Screening crystals of space group Cm by shear modulus

Calculations with r2SCAN in the unnamed code are run on one candidate at a time to find which of 9 crystals of space group Cm has a shear modulus of 132 GPa, within 3 GPa.

Earlier calculations supply the mean nearest-neighbour distance of the candidates, and the table below gathers these values.

| candidate | mean nearest-neighbour distance (Å) |
|---|---|
| Cu2HgSnTeSeS2 | 2.424 |
| Mg2HgSeS2 | 2.486 |
| ZnCdTe2 | 2.696 |
| AgSi2P3 | 2.263 |
| Cu2HgGeTeSeS2 | 2.385 |
| B4SbAsP2 | 2.006 |
| Si9Ge2Sn | 2.377 |
| FeCoNi4Pt3 | 2.543 |
| ZnGaCuS3 | 2.281 |

Earlier results for crystals of space group Cm show that those with a larger mean nearest-neighbour distance mostly have a lower shear modulus, and this guided the choice of candidates.

Calculating Si9Ge2Sn first yields a shear modulus of 61 GPa. Since the value lies below the target, the search moves to a smaller mean nearest-neighbour distance and takes B4SbAsP2 (2.006 Å), which yields 133 GPa. The target is met by B4SbAsP2, with 133 GPa. This took two runs in all.